Using rev-vdW-DF2 in VASP, I searched for the pressure that gives GeSn3O4 (C2/m) a mean nearest-neighbour distance of 2.068 Å, within 0.001 Å. My calculations cover 0, 1.5, 3, 4.5 and 6 GPa and nothing else.

My first run is at 0 GPa and yields 2.078 Å. So far the result is too high, and pressure usually brings the atoms closer together. I therefore tried 1.5 GPa next and got 2.076 Å. A linear estimate from the last two runs puts the target near 7.5 GPa, so I run at 6 GPa, the closest available setting. It gives 2.068 Å. With this, the search is done. The result is within the tolerance, and it took three runs.